### Search over strain along [010] under uniaxial stress for a given band gap of KNaTe2H2 (Pm)

At which strain along [010] under uniaxial stress does the band gap of KNaTe2H2 (Pm) come to 4.400 eV, within 0.008 eV? Calculations with GLLB-SC in GPAW are used to answer this. Before the present calculations, each structure was relaxed with PBE. Only the following settings can be computed: 0, +1.2, +2.4 and +3.6 %.

At 0 %, the first calculation gives 4.500 eV.

The first run used the setting at one end of the range. Its value was too high. Only settings on one side are left, so +1.2 % is next. It gives 4.455 eV.

A straight line through the last two runs reaches the target at about +2.7 %. The nearest available setting is +2.4 %, which gives 4.397 eV.

This run is within the tolerance. No further settings are tried.